Among 9 crystals of space group P321 that contain fluorine, we look for one with a band gap of 3.508 eV, to within 0.300 eV. Candidates are calculated one after another with PBEsol in VASP 6.6.1. Before the search, the formation energy of each candidate is known from previous calculations, as listed below.

| candidate | formation energy (eV/atom) |
|---|---|
| LiIn2F6 | −2.43 |
| Li2SnF6 | −2.74 |
| Li2PbF6 | −2.41 |
| Li2SiF6 | −3.17 |
| InF3 | −2.49 |
| LiAu2F6 | −1.28 |
| Li2GeF6 | −2.77 |
| Na2LiF6 | −1.60 |
| LiAg2F6 | −1.47 |

Guide for the search: in earlier results for crystals of space group P321 that contain fluorine, a higher formation energy mostly came with a smaller band gap.

For the first candidate, Li2SnF6, the result is 5.361 eV.

Too high, so we move to a higher formation energy. For Li2PbF6, with −2.41 eV/atom, the result is 3.374 eV.

The match is within the tolerance, so the search over crystals is complete.